The aim of this part of the work was to locate the strain along [110] under uniaxial stress for which the volume per atom of ZrC (rock salt) equals 12.716 Å³ within a tolerance of 0.020 Å³. The calculations were carried out with PBEsol in the unnamed code. Since runs are possible only at -1.5, 0, +1.5 and +3 %, the answer is restricted to these values.

The search started from -1.5 %, which gives a value of 12.615 Å³.

It is known that stretching a crystal usually gives it more volume. As the current result was too low, this pointed to 0 % as the next setting, and the run there gave 12.721 Å³. This value lies within the tolerance, so the search was complete after two runs.